At which share of S replaced by Se does SnS2 (CdI2 type) reach a lattice parameter a of 3.74 Å, within 0.01 Å? We answer this with r2SCAN+D3(BJ) calculations in the unnamed code. Any run has to use one of 0, 12.5, 50, 87.5 and 100 %.

First, at 87.5 %: 3.80 Å. The value is above the target. With only one point, the direction is unclear, so we try 100 % and get 3.82 Å.

Drawing a straight line through the last two points puts the target near 50 %. We run the closest available setting, 50 %, and get 3.74 Å. Since this falls within the tolerance, no further run is needed.

Below is every run from this study, in chronological order.

| share replaced (%) | a (Å) |
|---|---|
| 87.5 | 3.80 |
| 100 | 3.82 |
| 50 | 3.74 |